For TaCu3S4 (P-43m), we look for the biaxial strain in the (110) plane that brings the density to 5.28 g/cm³, allowing a tolerance of 0.02 g/cm³. Each run is a PBEsol calculation in VASP. For this question, results are available only for -3, -1.5, 0, +1.5 and +3 %.

Our starting point is 0 %. There the result is 5.17 g/cm³. The result is too low. Physics helps with the next choice here: stretching a crystal usually lowers its density. Following this, we move to -3 %, which gives 5.37 g/cm³. By a linear estimate through the last two runs, the target lies near -1.7 %. The run at -1.5 %, the nearest available setting, gives 5.27 g/cm³. That lies close enough to the target of 5.28 g/cm³, and the search is complete after three runs.